Exercise: which of 16 crystals of space group C2/m has a density of 2.2 g/cm³, within 0.3 g/cm³? The density is calculated one candidate at a time with PBE in CP2K 2026.2. The table lists the known mean atomic mass of every candidate.

```
candidate   mean atomic mass (u)
Zr2Si3Sb                   64.74
TiW2SnS8                   65.89
Hf4SnO10                   66.18
Y2Re4Si2BC                100.16
WMo3N2                     83.28
MnFeB8                     19.73
VIr3O8                     62.97
NbW7                      172.47
Ta4VC5                     83.48
Ba4NbSbS8                  72.89
MgPbC2N4                   38.94
VW2Ge6                     94.93
Si                         28.09
TaNb4P5                    70.74
WCO                        70.62
HfTi2N3                    52.71
```

The choice is guided by a trend seen in earlier results for crystals of space group C2/m: a higher mean atomic mass mostly comes with a higher density.

We begin with Y2Re4Si2BC and obtain 10.4 g/cm³.

The value exceeds the target, so the choice moves to a lower mean atomic mass. Si (28.09 u) gives 2.2 g/cm³.

This crystal is the one sought, and the search ends.